The question to be answered is which of 11 crystals with the wurtzite structure has a minimum direct gap of 0.7 eV, within 0.1 eV. The minimum direct gap is calculated for one candidate at a time with RPBE in SIESTA 5.4.2. Earlier calculations provide the volume per atom for every candidate, as given in the following table.

```
candidate  volume per atom (Å³)
AlSb                       30.9
MgO                        12.8
AlN                        10.8
MgTe                       35.9
ZnTe                       30.6
BP                         12.1
GaN                        12.2
CdTe                       37.3
BN                          6.0
GaP                        21.8
SiC                        10.7
```

Earlier results for crystals with the wurtzite structure show a tendency for a larger volume per atom to go with a smaller minimum direct gap, and this tendency guides the search. The first candidate chosen is AlN. Its minimum direct gap is calculated as 4.1 eV. Since the result exceeds the target, the next candidate should have a larger volume per atom. ZnTe is chosen (30.6 Å³), and 1.4 eV is obtained. A straight line through the last two results puts the target at a volume per atom of about 35.7 Å³. Of the remaining candidates, MgTe comes nearest (35.9 Å³), and it gives 2.5 eV. The rule of thumb is not followed by MgTe, whose result lies further from the target. Factors other than the volume per atom must therefore play a part, and the search is continued. A value above the target calls for a crystal with a larger volume per atom. The choice falls on CdTe (37.3 Å³), which yields 0.8 eV. The search is concluded here, as this crystal gives the required value.